Which of the crystals of space group I4/m has the wanted maximum zone-centre phonon frequency without LO shift?

This example searches among 11 crystals of space group I4/m. The goal is a maximum zone-centre phonon frequency without LO shift of 559.6 cm⁻¹, within 20.0 cm⁻¹. Each run calculates one candidate with PBEsol in the unnamed plane-wave code.

We already know the mean nearest-neighbour distance of every candidate from earlier calculations. The values are as follows.

```
candidate,mean nearest-neighbour distance (Å)
Sr2ZrTaO6,2.1387
TiAu4,2.7896
TiMoPb2O6,2.1239
Ca2LiRuO6,1.9859
Y5AuTe4,2.9420
Ba4PbO5,2.6841
Ba4CdO5,2.5296
Ba4CaO5,2.5429
Sr2RuSnO6,2.1052
Sr2ZrNbO6,2.1416
Sr2TiSnO6,2.0887
```

Among crystals of space group I4/m, a larger mean nearest-neighbour distance mostly goes with a lower maximum zone-centre phonon frequency without LO shift. This is known from earlier results, and it guides our choice.

We start with Ba4CaO5. The result is 326.2 cm⁻¹. This is too low. So we pick a crystal with a smaller mean nearest-neighbour distance: Sr2ZrNbO6, with 2.1416 Å. It gives 768.4 cm⁻¹. Too high. We move to a larger mean nearest-neighbour distance and choose Ba4CdO5 (2.5296 Å). This gives 337.2 cm⁻¹. The results so far and the search rule place the wanted mean nearest-neighbour distance between 2.1416 Å and 2.5296 Å. None of the untried candidates has a mean nearest-neighbour distance in that range. The closest result was that of Sr2ZrNbO6, at 768.4 cm⁻¹. The search ends here after three runs.